### Setting the mean nearest-neighbour distance of SiC (zinc blende) by pressure

At which pressure does the mean nearest-neighbour distance of SiC (zinc blende) come to 1.8849 Å, within 0.0020 Å? Calculations with AM05 in VASP answer this. The set of permitted settings is 0, 5, 10 and 15 GPa. Runs outside this set are not possible.

The search starts at 5 GPa, which gives 1.8726 Å.

Pressure usually brings the atoms closer together. With the value too low, this points to 0 GPa as the next setting. Result: 1.8862 Å.

The result meets the target of 1.8849 Å within tolerance. The search ends after two runs.

For reference, interpolating between runs gives about 0.48 GPa for exactly 1.8849 Å.